**Tuning the lattice parameter b of WMoC2 (Pmm2) through the share of C replaced by P**

This part of the report searches for the share of C replaced by P that gives WMoC2 (Pmm2) a lattice parameter b of 2.97 Å, within 0.01 Å, based on calculations with PET-OMat-S in UPET 0.3.1. Only the settings 0, 6.25, 12.5 and 25 % were available for the runs.

I started with a run at 25 %, which gives 3.00 Å.

Run one used an end setting and came out too high. That leaves settings on one side only. Next is 6.25 %, which gives 2.94 Å.

A straight line through the last two runs reaches the target at about 15.6 %, so the next run was made at the nearest available setting, 12.5 %, which gives 2.97 Å.

As this falls within the allowed deviation from 2.97 Å, the search stopped here, having taken three runs in total.